### Selection from films that contain sulfur by ionisation energy

Calculations with LDA in CP2K were performed for one candidate at a time, to identify which of 14 films that contain sulfur has an ionisation energy of 4.628 eV within 0.060 eV. For each candidate, the mean nearest-neighbour distance is available from earlier calculations and is given in the following table.

| candidate | crystal structure | film | mean nearest-neighbour distance (Å) |
|---|---|---|---|
| BiSbTe2S(010) | Pm | 14.7 Å | 2.73 |
| SnPb2S3(100) | Immm | 8.3 Å | 2.64 |
| CdS(10-10) | NiAs type | 13.2 Å | 2.67 |
| Ti3Sn3Te2S10(110) | – | 8 Å, Te at the surface | 2.40 |
| PbS(110) | rock salt | 8.3 Å | 2.68 |
| HgSO4(100) | Pmn2_1 | 6.6 Å | 1.61 |
| Zn3Cd2Se2S3(11-20) | R3m | 7.9 Å | 2.33 |
| SnPbTeS(11-20) | R3m | 6.5 Å | 2.69 |
| SnS(010) | Pnma | 6.0 Å | 2.46 |
| Cd2HgTe2S(010) | Imm2 | 8.9 Å | 2.62 |
| GeSnTeS(11-20) | R3m | 4.2 Å | 2.55 |
| PbSnS2(110) | P4/mmm | 8.8 Å | 2.77 |
| Al2CS(11-20) | R3m | 6.9 Å | 1.97 |
| Cd3Se2S(10-10) | – | 11 Å, S at the surface | 2.52 |

For films that contain sulfur, earlier results indicate that the ionisation energy tends to be lower when the mean nearest-neighbour distance is larger. This was used to select the next candidate. Starting with Zn3Cd2Se2S3(11-20), the ionisation energy comes out as 6.071 eV. Since the value exceeds the target, PbSnS2(110) was taken next because of its larger mean nearest-neighbour distance of 2.77 Å. The result is 3.977 eV. A straight line through the last two results puts the target at a mean nearest-neighbour distance of about 2.63 Å. Of the remaining candidates, Cd2HgTe2S(010) (2.62 Å) comes nearest and gives 5.269 eV. Connecting the last two results by a straight line gives a mean nearest-neighbour distance of about 2.69 Å for the target. The next candidate, SnPbTeS(11-20) (2.69 Å), gives 4.615 eV. The result matches the target of 4.628 eV within the tolerance, so this is the crystal sought.